Finding the biaxial strain in the (001) plane that gives Al2Cu (I4/mcm) a chosen density

In this search, the setting that changes is the biaxial strain in the (001) plane, and the goal is a density of 4.377 g/cm³ for Al2Cu (I4/mcm), within 0.006 g/cm³. All runs use PET-OMAD-S in UPET. It helps to keep in mind that the calculations cover just 0, +0.8, +1.6 and +2.4 %, and nothing beyond these settings.

At +1.6 %, the starting point, the result is 4.419 g/cm³. With the current result too high, physics offers a clear hint: stretching a crystal usually lowers its density. Following that hint, the search moves to +2.4 %, which gives 4.376 g/cm³. The value now falls within the accepted range around the target, so the search is complete after two runs.